Which of these 8 crystals of space group P4mm has a minimum direct gap of 2.9 eV, give or take 0.1 eV? We go through them one by one, computing the minimum direct gap with PBE in SIESTA.

Here is the mean nearest-neighbour distance for each candidate, taken from earlier calculations:

```
candidate   mean nearest-neighbour distance (Å)
KNbSO2                                    2.203
CaZr2PbO6                                 2.139
BaTiO3                                    2.097
Ca2Li2SbAs                                2.754
SrSn2PbO6                                 2.192
SrTiO3                                    2.084
CsY2AsC                                   2.734
CaTiO3                                    1.978
```

We lean on earlier results for crystals of space group P4mm here, which show that those with a larger mean nearest-neighbour distance mostly have a smaller minimum direct gap.

Beginning with KNbSO2, we get a minimum direct gap of 1.6 eV. The value is too low. The next choice is therefore SrTiO3, which has a smaller mean nearest-neighbour distance of 2.084 Å, and its result is 2.3 eV. Drawing a straight line through the last two points, the target should sit near a mean nearest-neighbour distance of 1.982 Å. The closest remaining candidate is CaTiO3, at 1.978 Å, which gives 2.9 eV. That matches the target of 2.9 eV, so this is the crystal the search was after.